**BaTiO3 (P4mm): minimum direct gap controlled by biaxial strain in the (100) plane**

Which biaxial strain in the (100) plane gives BaTiO3 (P4mm) a minimum direct gap of 3.870 eV, to within 0.006 eV? G0W0@PBE runs in VASP 6.6.1 settle this. Structures had been relaxed with r2SCAN before these calculations. Only the settings -1, -0.5, 0, +0.5 and +1 % are available for runs.

A first run at 0 % yields 3.811 eV. Too low. With one run the direction is unknown, so a second run is made at +0.5 %. It gives 3.846 eV. Drawing a straight line through the last two results puts the target near +0.84 %. The run at +1 %, the nearest setting, gives 3.870 eV. The target 3.870 eV is met within the tolerance, and the search ends.